### Biaxial strain in the (0001) plane as a control on the volume per atom of NiPd (R-3m)

This exercise finds the biaxial strain in the (0001) plane giving NiPd (R-3m) a volume per atom of 13.322 Å³, within 0.030 Å³. All runs are MEAM calculations in LAMMPS 22 Jul 2025. Only the settings -2, -1, 0, +1 and +2 % are available for runs.

Starting at -2 % gives 12.863 Å³. So far the result is too low. We know that stretching a crystal usually gives it more volume. This points to 0 % as the next setting, which gives 13.186 Å³. A straight line through the last two points hits the target at about +0.8 %. At +1 %, the closest available, we obtain 13.341 Å³. This meets the target of 13.322 Å³ within the tolerance, and the search stops.